Using PBEsol in Quantum ESPRESSO, we vary the biaxial strain in the (001) plane for CaTe (rock salt) until its phonon-limited hole mobility at 300 K normal to the strained plane comes to 76.5 cm²/(V s), within 0.8 cm²/(V s). The mobility also draws on other calculations: HSE06 bands from VASP, and GGA electron–phonon couplings from Quantum ESPRESSO. The set of possible settings is limited to -1, 0, +1 and +2 %.

At −1 %, the first result is 81.7 cm²/(V s). An extreme setting was used first, and the result was too high. The remaining candidates all lie on one side of it. Next is 0 %, with a result of 77.0 cm²/(V s). That is within the tolerance, which ends the search after two runs.